Searching crystals of two elements for a target longitudinal speed of sound

This section looks for a crystal among 8 crystals of two elements whose longitudinal speed of sound is 7.761 km/s, within 0.100 km/s. Candidates are calculated one after another with LDA in CP2K.

Below, each candidate is shown with its mean atomic mass, which is available in advance.

| candidate | structure | mean atomic mass (u) |
|---|---|---|
| BSb | zinc blende | 66.28 |
| InN | rock salt | 64.41 |
| SiC3 | P-4m2 | 16.03 |
| NiSe | zinc blende | 68.83 |
| InAs | zinc blende | 94.87 |
| SnTe | rock salt | 123.16 |
| Si3Ge | Cmcm | 39.22 |
| Mg2Si | antifluorite | 25.56 |

Earlier results for crystals of two elements show that those with a higher mean atomic mass mostly have a lower longitudinal speed of sound. This guides the choice of candidates.

A first calculation for InAs yields a longitudinal speed of sound of 4.111 km/s. That is too low, so a crystal with a lower mean atomic mass comes next: InN, with 64.41 u. It gives 6.239 km/s. The last two results, joined by a straight line, point to a mean atomic mass near 42.62 u. Next is Si3Ge, whose mean atomic mass of 39.22 u is the closest remaining. The result is 7.380 km/s. A straight line through the last two results puts the target at a mean atomic mass of about 30.81 u. Of the remaining candidates, Mg2Si comes nearest (25.56 u), and it gives 7.749 km/s. Here the search is complete. This is the crystal that matches 7.761 km/s.